Exercise: at which biaxial strain in the (001) plane does the minimum direct gap of Lu2Ti2O7 (Fd-3m) reach 2.584 eV, within 0.010 eV? Calculations with PBE in SIESTA answer this. Only the settings -3, -2, -1 and 0 % can be used for runs.

A first run at 0 % yields 2.645 eV. Since the first run sat at the end of the range and came out too high, the search can move in one direction only. Step: -1 %, giving 2.590 eV. This matches 2.584 eV within the tolerance, which ends the search.